This search looks for the share of B replaced by Al at which the Debye temperature of BP (zinc blende) comes to 618 K, within 30 K. Each run uses PBEsol in ABINIT. Only the values 0, 25, 50, 75 and 100 % can be sampled in the calculations.

The starting point is 25 %. It gives 833 K.

Too high so far. To find the direction, a second run is made at 50 %, giving 702 K.

From a straight line through the last two points, the target lies at about 66 %. The run at 75 % gives 610 K.

At 75 %, the value is 610 K. This meets the target of 618 K. The search took three runs.

The table below lists all runs in the order in which they were made.

| share replaced (%) | elastic Debye temperature (K) |
|---|---|
| 25 | 833 |
| 50 | 702 |
| 75 | 610 |